**Tuning the density of Ti7NiSi8 (Cm) by biaxial strain in the (100) plane**

The biaxial strain in the (100) plane is sought at which Ti7NiSi8 (Cm) has a density of 4.467 g/cm³, with a tolerance of 0.006 g/cm³. Calculations with MACE-MPA-0 in MACE 0.3.16 decide the question. Runs can be performed at -0.8, 0, +0.8 and +1.6 %, and at no other setting.

The search begins at 0 %, where the value obtained is 4.430 g/cm³.

The current result is too low, and stretching a crystal usually lowers its density. The search therefore moves to -0.8 %. Result: 4.471 g/cm³. With this result the target of 4.467 g/cm³ is reached within the tolerance, and the search stops.